For BiSbO4 (Cmmm), the pressure is varied until the band gap comes to 0.799 eV within 0.004 eV, with each run calculated by PBEsol in VASP 6.6.1. The available settings are 0, 4, 8 and 12 GPa, and runs at settings in between are not possible.

At 0 GPa, the first result is 0.855 eV. Starting from an end setting gave a result that is too high. The search therefore proceeds in the one direction left open, to 8 GPa, where the result is 0.797 eV. This lies within the tolerance, so the search ends here.